For Si3Ge5 (P3m1), the strain along [11-20] under uniaxial stress is varied until the volume per atom is 21.510 Å³ within 0.010 Å³. Each run is a Tersoff calculation in LAMMPS 22 Jul 2025. Possible settings: -1, -0.5, 0, +0.5 and +1 % only.

Run one is at +1 % and gives 21.732 Å³. Next run: 0 %, chosen because the value is too high and stretching a crystal usually gives it more volume. It gives 21.605 Å³. Right direction, but too short a step. Going further, to -1 %, gives 21.482 Å³. With the target between the values at -1 % and 0 %, the run at -0.5 % gives 21.543 Å³. Neither -1 % nor -0.5 % is within the tolerance, although 21.510 Å³ falls between their results and no available setting lies between them. Best: -1 %, 21.482 Å³. Interpolating linearly gives about -0.77 %.

Runs described so far, listed in the order made:

| strain (%) | volume per atom (Å³) |
|---|---|
| 1 | 21.732 |
| 0 | 21.605 |
| -1 | 21.482 |
| -0.5 | 21.543 |